The minimum direct gap of crystals that contain aluminium: a search for a wanted value

The task is to find, among 14 crystals that contain aluminium, a crystal with a minimum direct gap of 1.19 eV, within 0.08 eV. We calculate the minimum direct gap for one candidate after another, with LDA in CP2K.

Earlier calculations provide the volume per atom of every candidate, which we collect here.

| candidate | structure | volume per atom (Å³) |
|---|---|---|
| Al3GaSb4 | I-42m | 28.2 |
| AlGa4N5 | I-4m2 | 11.0 |
| AlGaB2N4 | P-42m | 8.0 |
| ScAlIn2O6 | P-6m2 | 11.6 |
| AlGa2As3 | P3m1 | 22.2 |
| AlInAs2 | R3m | 24.9 |
| AlGa2SbP2 | Imm2 | 22.3 |
| Al3AsP2 | I-4m2 | 20.7 |
| Al4AsP3 | P3m1 | 20.6 |
| Al4InSb5 | R3m | 29.4 |
| Al8Te3Se3S2 | P3m1 | 25.4 |
| AlGa2InAs4 | Pm | 23.5 |
| Al4C3 | R-3m | 11.1 |
| Al2GaAs3 | P3m1 | 22.3 |

In earlier results for crystals that contain aluminium, crystals whose volume per atom is larger mostly have a minimum direct gap that is smaller. This gives us a reasonable order in which to try the candidates.

We start the search with Al4InSb5 and obtain 0.89 eV.

We are below the target, and a crystal with a smaller volume per atom comes next: Al3GaSb4, at 28.2 Å³. Its result is 1.04 eV.

This is too low, so we turn to a crystal with a smaller volume per atom: Al8Te3Se3S2, whose volume per atom is 25.4 Å³. It gives 1.16 eV.

Since this falls within the tolerance, this crystal is the answer, found after three runs.